Matching a wanted formation energy within a set of crystals that contain titanium

We search 15 crystals that contain titanium for a formation energy of −2.11 eV/atom, within 0.10 eV/atom, running PBEsol in VASP for one candidate at a time. We start from the mean nearest-neighbour distance of each candidate, known from earlier calculations:

```
candidate           mean nearest-neighbour distance (Å)
TiCrWN3 (P-3m1)                                  2.0703
TiRh (CsCl type)                                 2.6583
BaTiB2O6 (R-3)                                   1.5733
TiTaN2 (P-3m1)                                   2.1640
TiTaAl8Co2 (Imm2)                                2.5727
CsTi2PC (P4mm)                                   2.3727
KZr2TiO6 (P4/mmm)                                2.1694
TiSnO3 (P2_1/m)                                  1.8970
TiVN2 (P4/mmm)                                   2.0697
Ti3InC (Pm-3m)                                   2.2738
TiWSn4 (Fdd2)                                    2.8098
HfTi2VO8 (P2)                                    1.9199
La2TiCoO6 (P4/mmm)                               2.0499
YTiGa (P4/nmm)                                   2.8161
Ba3ZrTi2Se9 (P4mm)                               2.6872
```

We choose candidates with one rule in mind: in earlier results for crystals that contain titanium, those with a larger mean nearest-neighbour distance mostly had a higher formation energy.

We start with KZr2TiO6. Its formation energy comes out as −2.65 eV/atom. That's too low, so next is a crystal with a larger mean nearest-neighbour distance: CsTi2PC, at 2.3727 Å. It gives −0.43 eV/atom. The last value is too high. A smaller mean nearest-neighbour distance points to Ti3InC, at 2.2738 Å, which gives −0.63 eV/atom. The search comes up empty this time. Every result so far, together with the rule we followed, points to a mean nearest-neighbour distance between 2.1694 Å and 2.2738 Å for the wanted crystal. Yet no untried candidate has a value in that window. KZr2TiO6 came closest, with −2.65 eV/atom.